Which of the 15 crystals of two elements has a Fermi velocity of 2.1 ×10⁵ m/s, give or take 0.1 ×10⁵ m/s? I checked one candidate at a time with PBEsol calculations in GPAW. The table below collects the volume per atom of the candidates from earlier calculations.

```
candidate	volume per atom (Å³)
SnSb (zinc blende)	38.38
HfRh3 (Cu3Au type)	14.87
NiPd (P-3m1)	12.78
W3Mo (Fm-3m)	15.60
TiGe2 (Immm)	15.68
TaV (R-3m)	16.04
FeW3 (R-3m)	14.72
CoAg (NiAs type)	13.81
HfCu (WC type)	17.01
YAu (CsCl type)	22.40
IrW (CsCl type)	15.20
Fe3Ge (Fm-3m)	11.31
NiSe (wurtzite)	17.89
PtGe (P-6m2)	18.21
CoW3 (Fm-3m)	14.52
```

The guide here was a trend from earlier results for crystals of two elements, in which a larger volume per atom mostly comes with a higher Fermi velocity. Starting with FeW3, I got a Fermi velocity of 4.5 ×10⁵ m/s. With the result too high, NiPd came next because of its smaller volume per atom (12.78 Å³). It gave 2.1 ×10⁵ m/s. Since this is within the tolerance, this crystal is the answer, found after two runs.